At which pressure does the effective hole mass of Zr2HfSiO8 (I-4) come to 2.12 mₑ, within 0.01 mₑ? I answered this with calculations using PBE in VASP. Only 0, 5, 10, 15 and 20 GPa can be used as settings.

At 0 GPa, the first calculation yields 2.21 mₑ. First run: an extreme setting, and the value is too high. There is nothing further out in that direction, so the search moves the other way. 10 GPa gives 2.05 mₑ.

Drawing a straight line through the two most recent results puts the target at roughly 5.6 GPa. The nearest setting I can use is 5 GPa. It gives 2.12 mₑ. The value is within the tolerance, so the search was complete after three runs.